A search among crystals that contain germanium for a given band gap

The search covers 12 crystals that contain germanium. The goal is a band gap of 1.59 eV, within 0.10 eV. Each candidate is calculated in turn with LDA+U in SIESTA 5.4.2.

For each candidate, the volume per atom is already known from earlier calculations. The values follow.

```
candidate	structure	volume per atom (Å³)
TiGeSn2O8	Cmm2	11.01
TiGeSn2O8	P-1	10.96
SiGeO4	P6_3mc	18.86
TiGeO4	P6_3mc	22.73
HfGeO4	Cmmm	10.81
SiGeSn2O8	Cmm2	10.26
GeSnO4	Cmmm	10.78
ZrGeSn2O8	Cmm2	11.58
HfTiGe2O6	Amm2	12.61
TiGeO4	P-6m2	22.71
ZrHfTiGeO8	P2	12.36
HfGeSn2O8	Cmm2	11.47
```

The candidates are crystals that contain germanium. In earlier results for such crystals, a larger volume per atom mostly went with a larger band gap. This rule guides the search.

1. First comes ZrHfTiGeO8, with a band gap of 3.30 eV.
2. The result is above the target, so a crystal with a smaller volume per atom comes next. This is SiGeSn2O8, with 10.26 Å³. Its result is 1.19 eV.
3. A straight line through the last two results puts the target at a volume per atom of about 10.66 Å³. Of the candidates left, GeSnO4 is closest, at 10.78 Å³. It gives 0.65 eV.
4. This is a step away from the target, contrary to the rule of thumb. The volume per atom of GeSnO4 did not predict it well. The search continues. As the result is too low, HfGeSn2O8 is taken next, its volume per atom of 11.47 Å³ being larger. The calculation gives 1.60 eV.

With 1.60 eV, HfGeSn2O8 meets the target of 1.59 eV.